Biaxial strain in the (001) plane needed for a given minimum optical phonon frequency in ScGaSiGeO7 (P1)

Calculations with r2SCAN, run in the unnamed plane-wave code, were used to find the biaxial strain in the (001) plane that brings the minimum optical phonon frequency of ScGaSiGeO7 (P1) to 118.17 cm⁻¹, allowing a deviation of 0.90 cm⁻¹. For this question the available runs cover -3, -2, -1 and 0 % only.

Starting at −2 %, the calculation gives 111.10 cm⁻¹. Since the result is too low and one run cannot indicate the direction, −3 % is tried next, with the result 106.23 cm⁻¹.

Taking a straight line through the previous two runs, the target falls at about −0.5 %, and the closest setting that can be used, −1 %, produces 117.96 cm⁻¹. This result lies within the tolerance, and the search ends.

All runs from the steps above are collected in the table below, kept in the order in which they were done.

| strain (%) | min. optical phonon at Γ (cm⁻¹) |
|---|---|
| −2 | 111.10 |
| −3 | 106.23 |
| −1 | 117.96 |